Which of 10 crystals that contain niobium has a density of states near the Fermi level of 0.64 states/eV per atom, within 0.02 states/eV per atom? I calculated the density of states near the Fermi level for one candidate at a time, using r2SCAN in GPAW.

For each candidate, the volume per atom is known from previous calculations:

| candidate | structure | volume per atom (Å³) |
|---|---|---|
| NbMoN2 | P6_3/mmc | 10.402 |
| NbWSi2C4 | P3m1 | 11.848 |
| Nb2SiC | R-3m | 14.172 |
| Nb2PC | P6_3/mmc | 13.634 |
| TaNbN2 | Imm2 | 10.805 |
| Nb6GaPt | Pm-3 | 17.262 |
| Ta2Nb4C3 | P-3m1 | 14.004 |
| TiNbPb2O6 | P4/mmm | 12.785 |
| TiNbMoSi6 | P2 | 13.986 |
| NbMo | Cmme | 16.745 |

In earlier results for crystals that contain niobium, the density of states near the Fermi level was mostly higher where the volume per atom was larger. I took this as the guide for the search.

For Nb2SiC, the first candidate, the result is 0.61 states/eV per atom. That is too low, so the next candidate has a larger volume per atom: NbMo, at 16.745 Å³. It gives 0.64 states/eV per atom. This crystal is the one being sought, so the search ends after two runs.